# Matching a chosen density of states near the Fermi level within films that contain cobalt

We are looking for a crystal with a density of states near the Fermi level of 1.380 states/eV per atom, give or take 0.030 states/eV per atom, among 11 films that contain cobalt. Each candidate is calculated in turn with PBEsol, using VASP.

The mean nearest-neighbour distance of each candidate is known from earlier calculations:

| candidate | crystal structure | film | mean nearest-neighbour distance (Å) |
|---|---|---|---|
| Co2Pd(001) | Immm | 4.0 Å | 2.4190 |
| CoNiSiGe(110) | Pmm2 | 6.7 Å | 2.3223 |
| FeCo2Pt3(110) | P4/mmm | 5.6 Å | 2.5971 |
| Al2CoNi(010) | Pmc2_1 | 14.8 Å | 2.3502 |
| CoNiCu2(100) | I-4m2 | 3.5 Å | 2.3580 |
| CoNiB(110) | Fmmm | 3.6 Å | 1.9370 |
| CoNiPt2Si2(11-20) | R3m | 5.7 Å | 2.2864 |
| Co2Sb(100) | P4/nmm | 3.7 Å | 2.3902 |
| CoNiPdPt(110) | P4mm | 7.5 Å | 2.5200 |
| CoPd(10-10) | R-3m | 3.8 Å | 2.4478 |
| CoB4(010) | Pnnm | 8.0 Å | 1.7523 |

Among films that contain cobalt, a larger mean nearest-neighbour distance has mostly gone with a higher density of states near the Fermi level in earlier results. The search uses this as a guide.

Starting with CoNiPt2Si2(11-20): 0.773 states/eV per atom. Since that is too low, FeCo2Pt3(110) is run next for its larger mean nearest-neighbour distance (2.5971 Å). It gives 1.392 states/eV per atom. That is the one. Two runs in all.